Reaching a chosen change in volume per atom in Sr2ZrNbO6 (P4/mmm) by adjusting pressure

For Sr2ZrNbO6 (P4/mmm), we search for the pressure that yields a change in volume per atom of −3.589 %, allowing a deviation of 0.100 %. Each trial is a calculation with SevenNet-l3i5 in SevenNet 0.13.0. In answering it, we can draw only on calculations at 1.5, 3, 4.5 and 6 GPa, the settings at which runs are possible.

At 1.5 GPa, the initial run gives a value of −0.953 %. The first run already used a setting at one end of the available range, and its value came out too high. Only settings on one side of it are therefore left to try, so the search moves on to 3 GPa, which gives −1.857 %. A linear estimate from the last two runs places the target at roughly 5.9 GPa, so the next run is at the nearest available setting, 6 GPa. It gives −3.536 %. The result is close enough to the target value of −3.589 % to fall within the tolerance, and the search is complete after three runs.